Among 11 crystals that contain osmium, the one with a volume per atom of 13.834 Å³ is to be found, to within 0.300 Å³. The candidates are calculated one at a time in CP2K with PBE.

Before the search is started, the mean atomic mass is known for every candidate, as shown below.

| candidate | structure | mean atomic mass (u) |
|---|---|---|
| CaOsO3 | I4/mcm | 55.66 |
| Al2Os | I4/mmm | 81.40 |
| LiOsO3 | R3c | 49.03 |
| OsO2 | rutile | 74.08 |
| Al4RuOs | C2/m | 66.54 |
| CrOsW2O12 | Imm2 | 50.12 |
| ZrOs | CsCl type | 140.73 |
| Na2OsSe4 | P-62m | 78.87 |
| OsSi | CsCl type | 109.16 |
| Os4GeSn3 | R3 | 148.71 |
| Li2NbOsO6 | R3 | 39.30 |

For crystals that contain osmium, the mean atomic mass and the volume per atom have mostly risen together in earlier results: a higher mean atomic mass went with a larger volume per atom. The next candidate is chosen on this basis. The first candidate is Li2NbOsO6, for which a volume per atom of 10.631 Å³ is obtained. This result is too low, so a crystal with a higher mean atomic mass is chosen next: OsO2, whose mean atomic mass is 74.08 u. It gives 10.828 Å³. The result lies below the target. For this reason Al2Os is taken next, as its mean atomic mass is higher (81.40 u). A value of 14.049 Å³ is obtained. The target, 13.834 Å³, is met within the tolerance, so the search ends with this crystal after three runs.